At which biaxial strain in the (111) plane does the density of Zr4Co7Ge6 (Im-3m) attain 7.95 g/cm³, within a tolerance of 0.02 g/cm³? This question is addressed by PBE calculations in the unnamed code. Runs could be performed exclusively at 0, +1.2, +2.4 and +3.6 %, and no intermediate settings were considered.

The first run, at 0 %, gives 8.23 g/cm³. The current value is too high. As stretching a crystal usually lowers its density, the appropriate next setting is +1.2 %, for which the calculation returned 8.09 g/cm³. A linear estimate based on the last two runs places the target near +2.4 %. The closest available setting is +2.4 %, which yields 7.95 g/cm³. This falls within the tolerance, and the search is accordingly concluded.